## Crystals of three elements selected by elastic constant C33

Among 15 crystals of three elements, one with an elastic constant C33 of 88.7 GPa within 20.0 GPa is sought. Candidates are calculated one after another using PET-OMAD-S in UPET.

From earlier calculations, the candidates have the following values of volume per atom.

\begin{tabular}{lrr}
\hline
candidate & structure & volume per atom (Å³) \\
\hline
GaInS3 & R3c & 19.9 \\
AlBiO3 & R3c & 11.0 \\
HfNbC2 & P-6m2 & 12.0 \\
B2PN & R3m & 8.7 \\
Zn5Te2Se3 & R3m & 24.6 \\
ZrVN2 & R-3m & 10.1 \\
Li2AlPb & P4/mmm & 18.4 \\
AlTl5Bi6 & I4/mmm & 29.0 \\
YAgO2 & P6\_3/mmc & 16.1 \\
SnPb2S3 & P-3m1 & 25.0 \\
TiVC2 & P4/mmm & 9.3 \\
Sc3C2Cl & P-3m1 & 14.5 \\
CaSc2Ge2 & P4mm & 29.3 \\
Ga3SbAs2 & P3m1 & 24.6 \\
LiLa2Rh2 & P4/mbm & 22.2 \\
\hline
\end{tabular}

For crystals of three elements, previous results show a lower elastic constant C33 in most cases where the volume per atom is larger. This relation directs the search.

Calculated first, ZrVN2 has an elastic constant C33 of 391.0 GPa. The value lies above the target. The search therefore moves to GaInS3, with a larger volume per atom of 19.9 Å³, and obtains 120.7 GPa. By a linear estimate, the target corresponds to a volume per atom of about 21.1 Å³. LiLa2Rh2, whose volume per atom of 22.2 Å³ is nearest among the remaining candidates, yields 119.0 GPa. As the result exceeds the target, the next candidate has a larger volume per atom. This is Zn5Te2Se3, at 24.6 Å³, which gives 100.8 GPa. This crystal is therefore the one sought, and the search ends.